Which of 12 crystals that contain nitrogen has an effective electron mass of 0.14 mₑ, within 0.01 mₑ? We calculate the effective electron mass with PBEsol in VASP, one candidate at a time. The table lists the minimum direct gap of every candidate, taken from earlier calculations.

```
candidate,minimum direct gap (eV)
ScInN2 (Pna2_1),2.20
Sc2AlGaN4 (Cm),1.44
Hf2SeN2 (P-3m1),1.75
ZrSn2N4 (R3m),0.98
SiGe2Sn3N8 (Pm),1.04
Al4InN5 (Immm),3.19
Ba2SrSi6N2O12 (P3),4.91
LaAlInN3 (P3m1),0.64
Al6GaInN8 (Pm),2.45
YInN2 (R3m),0.83
ScIn6BN8 (P-42m),0.73
Y2Sc2AlN5 (Cm),0.82
```

In crystals that contain nitrogen, a larger minimum direct gap usually comes with a larger effective electron mass, according to earlier results. The search relies on this.

The search begins with ZrSn2N4, whose effective electron mass is 0.17 mₑ. The result exceeds the target. We move to a smaller minimum direct gap and pick ScIn6BN8 (0.73 eV), which gives 0.14 mₑ. This crystal is the one the search looks for, and the search ends after two runs.